At which biaxial strain in the (0001) plane does the density of ZrWS4 (P-6m2) reach 5.486 g/cm³, within 0.020 g/cm³? Calculations with PBE+D3(BJ) in VASP 6.6.1 answer this. At settings other than -1.5, 0, +1.5 and +3 %, no runs can be done.

The search begins at 0 %, with a result of 5.771 g/cm³. It is known that stretching a crystal usually lowers its density. With the current value too high, that points to +3 %, and the run there gives 5.488 g/cm³. The target of 5.486 g/cm³ is met within the tolerance, and the search is complete after two runs.